### Searching crystals that contain indium for a chosen band gap

We want to find, among 11 crystals that contain indium, a crystal whose band gap is 1.07 eV, allowing 0.04 eV. The band gap is calculated for one candidate after another with PBEsol in VASP 6.6.1.

Earlier calculations give the formation energy of each candidate, as listed below.

```
candidate	structure	formation energy (eV/atom)
InCoCu	P3m1	0.4149
Ga4InSbAs4	R3m	-0.2200
InPb	CsCl type	0.0177
GaIn2Cu3O6	C2/m	-1.2386
GaIn4P5	R3m	-0.2212
Ga5InN6	P31m	-0.5119
Ga2In2SeS3	Pm	-0.5311
Al2InAs3	C222	-0.3467
InCuAgPt	Pmmm	-0.1693
InRe6GeC2	P4/mmm	0.5040
CrIn6O12	R-3	-1.5912
```

For crystals that contain indium, earlier results suggest that where the formation energy is higher, the band gap is mostly smaller. That points us toward the next candidate.

The search begins with GaIn4P5, whose band gap turns out to be 0.47 eV.

That is too low, so we turn to a crystal with a lower formation energy: Ga2In2SeS3, whose formation energy is −0.5311 eV/atom. It gives 1.08 eV.

This crystal satisfies the requirement, and we can stop after two runs.